This section shows how to search a set of 10 crystals of space group I4/mmm for a maximum zone-centre phonon frequency without LO shift of 269.7 cm⁻¹, within 3.0 cm⁻¹. The maximum zone-centre phonon frequency without LO shift of each candidate is calculated in turn with EAM in LAMMPS.

The table below lists the mean nearest-neighbour distance of each candidate, as known from earlier calculations.

```
candidate,mean nearest-neighbour distance (Å)
Co2NiPt,2.548
CoCu3,2.544
Co2NiCu,2.513
Fe2CoPd,2.604
TaCo2W2,2.635
CoCu8,2.540
Cu2AgAu,2.703
Fe2CoNi,2.514
Ni5Au3,2.634
W2Mo,2.741
```

Within crystals of space group I4/mmm, earlier results show that the maximum zone-centre phonon frequency without LO shift is mostly lower when the mean nearest-neighbour distance is larger. This observation guides the choice that follows.

A first calculation is made for Ni5Au3. The result is 225.4 cm⁻¹. The result falls short of the target. Following the rule of thumb, we move to a smaller mean nearest-neighbour distance and calculate CoCu8, whose mean nearest-neighbour distance is 2.540 Å. The result is 246.4 cm⁻¹. The result lies below the target. We therefore turn to Co2NiCu, which has a smaller mean nearest-neighbour distance of 2.513 Å, and obtain 309.8 cm⁻¹. Since the value is too high, the next candidate should have a larger mean nearest-neighbour distance. We take Fe2CoNi (2.514 Å) and find 296.7 cm⁻¹. After four runs, the search can be brought to a close. The results so far, read together with the guiding rule, place the mean nearest-neighbour distance of the wanted crystal between 2.514 Å and 2.540 Å. None of the candidates not yet tried lies in this interval. The nearest value obtained was that of CoCu8, at 246.4 cm⁻¹.